## A target effective electron mass among crystals of space group R3m

Out of 12 crystals of space group R3m, one is sought whose effective electron mass equals 0.275 mₑ within 0.020 mₑ. The effective electron mass is computed candidate by candidate with PBE in Quantum ESPRESSO. Earlier calculations give the minimum direct gap of each candidate. The values are listed below.

```json
[
  {"candidate": "Be2Cd3S5", "minimum direct gap (eV)": 1.583},
  {"candidate": "Zr2Co2SbAs", "minimum direct gap (eV)": 1.093},
  {"candidate": "MgZn6Se7", "minimum direct gap (eV)": 1.228},
  {"candidate": "Zn7Te5Se2", "minimum direct gap (eV)": 0.536},
  {"candidate": "Si9Ge5", "minimum direct gap (eV)": 0.805},
  {"candidate": "Sc3GaInN5", "minimum direct gap (eV)": 1.760},
  {"candidate": "Zn3Ga2O6", "minimum direct gap (eV)": 0.920},
  {"candidate": "MgPbTeSe", "minimum direct gap (eV)": 0.952},
  {"candidate": "Si3SnC4", "minimum direct gap (eV)": 2.038},
  {"candidate": "Zn3SiO5", "minimum direct gap (eV)": 1.366},
  {"candidate": "Zn5Te3Se2", "minimum direct gap (eV)": 0.498},
  {"candidate": "Sc4In3N7", "minimum direct gap (eV)": 1.399}
]
```

Earlier results for crystals of space group R3m show that a larger minimum direct gap mostly goes with a larger effective electron mass. This trend guides the choice of candidates.

1. For the first candidate, Zn5Te3Se2, the effective electron mass is 0.078 mₑ.
2. Too low a value calls for a larger minimum direct gap. The candidate Zn7Te5Se2, with 0.536 eV, is calculated next and gives 0.084 mₑ.
3. This result is too low. A crystal with a larger minimum direct gap is taken next. This is Si9Ge5, with a minimum direct gap of 0.805 eV, and it gives 0.270 mₑ.

This crystal is therefore the one sought, and the search ends.